**Search over pressure for a target lattice parameter c of TaVO5 (I4mm)**

The aim was to find the pressure that brings the lattice parameter c of TaVO5 (I4mm) to 8.4444 Å, within 0.0400 Å. I calculated it with PET-OMat-S in UPET 0.3.1. Calculations are possible at 0, 4, 8 and 12 GPa only, and at no other setting.

The first run, at 0 GPa, gives 9.2483 Å. The current value is too high. From physics, pressure usually shortens the lattice parameters. The next setting is therefore 8 GPa, and there the value is 8.7989 Å.

Taking the last two runs and joining them by a straight line gives about 14.3 GPa for the target. Running 12 GPa, the closest available, gives 8.4390 Å. With this result the search is finished, after three runs in total.

For reference, I give every run in the table below, in the order of calculation.

```
pressure (GPa)	c (Å)
0	9.2483
8	8.7989
12	8.4390
```